Which of the 10 crystals of space group Cm reaches a density of 2.62 g/cm³, within 0.10 g/cm³? We answer this by calculating candidates one at a time with PBEsol in GPAW.

The mean atomic mass is already known for each candidate and is listed in the table below.

| candidate | mean atomic mass (u) |
|---|---|
| Zn2Be2Te3S | 70 |
| Si4GeC3 | 28 |
| Al2InSb2As | 81 |
| KLiAg6Se4 | 84 |
| Mg5HgTe2Se3S | 71 |
| Cd3HgTeS3 | 95 |
| Mo4TeSe7 | 89 |
| NaLi5ZnGa2 | 29 |
| TaNb3AsP3 | 78 |
| InAlSb2 | 96 |

Within crystals of space group Cm, earlier results link a higher mean atomic mass to a higher density in most cases. This relation shapes the choice of candidates.

The search begins with Zn2Be2Te3S, with a density of 5.18 g/cm³. Since the value is too high, we picked NaLi5ZnGa2, which has a lower mean atomic mass of 29 u. The result is 2.56 g/cm³. The result lies close enough to 2.62 g/cm³, which makes this crystal the one we wanted. The search ended after two runs.